This entry searches 8 films with (11-20) faces that contain selenium for an electron affinity of 2.985 eV. A deviation of 0.030 eV is accepted. Each candidate is calculated in turn with PBE0@PBE in GPAW. The crystal structures had been relaxed beforehand with r2SCAN. Each candidate has a band gap from earlier calculations. These values are collected in the table.

\begin{tabular}{lrrr}
\hline
candidate & crystal structure & film & band gap (eV) \\
\hline
NaInSe2(11-20) & R-3m & 6.0 Å & 2.539 \\
MgBeSe2(11-20) & P3m1 & 5.8 Å & 4.484 \\
Zn2CdSe3(11-20) & P3m1 & 4.1 Å & 3.863 \\
MgZnSe2(11-20) & P3m1 & 6.2 Å & 4.178 \\
MgCdSeS(11-20) & P3m1 & 10.4 Å & 3.543 \\
GeSnSeS(11-20) & R3m & 6.0 Å & 1.913 \\
Mg3Se2S(11-20) & P3m1 & 4.1 Å & 4.497 \\
Cd2TeSe(11-20) & P3m1 & 4.5 Å & 3.634 \\
\hline
\end{tabular}

Among films with (11-20) faces that contain selenium, a larger band gap mostly goes with a smaller electron affinity. This rule comes from earlier results. It is used to pick the next candidate.

1. The first candidate is MgBeSe2(11-20). Its electron affinity comes out as 2.389 eV.
2. This is below the target. The next candidate should have a smaller band gap. The choice is MgCdSeS(11-20) (3.543 eV), which gives 3.336 eV.
3. If the last two results are joined by a straight line, the target corresponds to a band gap of roughly 3.892 eV. Among those not yet calculated, Zn2CdSe3(11-20) (3.863 eV) is nearest, and the result is 3.004 eV.

This result meets the target of 2.985 eV. The search ends with this crystal.